Calculations with PBEsol in VASP were used to find the biaxial strain in the (100) plane that brings the maximum zone-centre phonon frequency without LO shift of Rb4HCl3 (P4/mmm) to 551 cm⁻¹ within 2 cm⁻¹. The computed settings are restricted to -1.5, -1, -0.5 and 0 %.

Starting at 0 %, the calculation gives 531 cm⁻¹. An end setting was used first and its value is too low. Only one side is left to search, and -0.5 % comes next, with 541 cm⁻¹. A straight line through the last two runs reaches the target at about -1.00 %. The nearest available setting is -1 %, which gives 552 cm⁻¹. The deviation from the target of 551 cm⁻¹ is within the tolerance, and the search ends after three runs.

The following table lists all runs in chronological order.

| strain (%) | max. phonon at Γ, no LO shift (cm⁻¹) |
|---|---|
| 0 | 531 |
| -0.5 | 541 |
| -1 | 552 |